Which share of As replaced by P brings the volume per atom of TaAs (I4_1md) to 15.41 Å³? We accept anything within 0.08 Å³. To find out, we run PET-OMAD-S in UPET 0.3.1. Nothing between the listed points is computed. The available settings are 0, 25, 50, 75 and 100 %.

Start with 25 %. The value comes out at 16.67 Å³.

That is too high. One run does not tell us which way to go, so we try 75 %. It gives 15.86 Å³.

The value improved but has not reached the target. So we continue to 100 %, which gives 15.45 Å³.

This meets the target 15.41 Å³ within the tolerance. No more runs are needed.